The aim is to find the biaxial strain in the (111) plane that gives GaIn4CuS8 (F-43m) a mean nearest-neighbour distance of 2.438 Å, within 0.002 Å. This is worked out with a series of calculations using PBE in GPAW. Runs are possible at -2, -1, 0, +1 and +2 %, and at no other settings.

The search opens at 0 %, with a result of 2.432 Å. Physics gives a clear hint here, since stretching a crystal usually moves its atoms apart. As the value so far is too low, the next step is +2 %, which yields 2.452 Å.

The last two runs, joined by a straight line, reach the target at roughly +0.6 %. So the next run is at +1 %, the nearest setting available, giving 2.442 Å. The search ends without a match. Settings 0 % and +1 % sit next to each other and bracket the target of 2.438 Å, but both results miss it by more than the tolerance. Of the two, +1 % comes closer, with 2.442 Å. Drawing a straight line between them puts the target at roughly +0.6 %.